### Which of the crystals that contain niobium reaches a target density of states near the Fermi level

To identify which of 10 crystals that contain niobium has a density of states near the Fermi level of 0.8 states/eV per atom within 0.1 states/eV per atom, we calculate the candidates one at a time with PBE in FLEUR. We use crystal structures that were previously relaxed with PBEsol.

We list the known mean atomic mass of all candidates below.

| candidate | structure | mean atomic mass (u) |
|---|---|---|
| TiNb2N3 | P-3m1 | 45.95 |
| Nb2CO | R-3m | 53.46 |
| TiNb2MoN4 | P2/m | 48.21 |
| NbAl3 | I4/mmm | 43.46 |
| NbVN2 | P-6m2 | 42.97 |
| NbNi | R-3m | 75.80 |
| MgNb3 | Pm-3n | 75.76 |
| NbNi3 | I4/mmm | 67.25 |
| NbW2 | CdI2 type | 153.53 |
| NbCoIrRu | Pmmm | 111.28 |

Among crystals that contain niobium, a higher mean atomic mass mostly goes with a higher density of states near the Fermi level in earlier results. We use this trend to choose the next candidate.

We start with Nb2CO, whose density of states near the Fermi level comes out at 0.3 states/eV per atom. Since the result is too low, the next candidate has a higher mean atomic mass. For NbCoIrRu (111.28 u), we obtain 0.8 states/eV per atom. This crystal is the one sought, and the search ends.